## Finding the strain along a shortest lattice vector under uniaxial stress at which HfSeS (single layer) has a given minimum direct gap

Find the strain along a shortest lattice vector under uniaxial stress for which the minimum direct gap of HfSeS (single layer) equals 1.59 eV, within 0.01 eV. The calculations use PBE and run in FLEUR. All structures were first relaxed. This was done with PBEsol. The runs can be done at 0, +0.8, +1.6 and +3.2 %. No other settings are possible.

We start at +0.8 %. The result is 1.52 eV. This is too low. One run does not show which way to go. So a second run is made at +1.6 %. It gives 1.47 eV. Draw a straight line through the last two results. It meets the target near -0.32 %. We run at 0 %, the closest setting. The result is 1.58 eV. That is within the tolerance, and no further run is needed.

We now collect the runs in one table. They appear in the order in which they were made.

```
strain (%)	minimum direct gap (eV)
0.8	1.52
1.6	1.47
0	1.58
```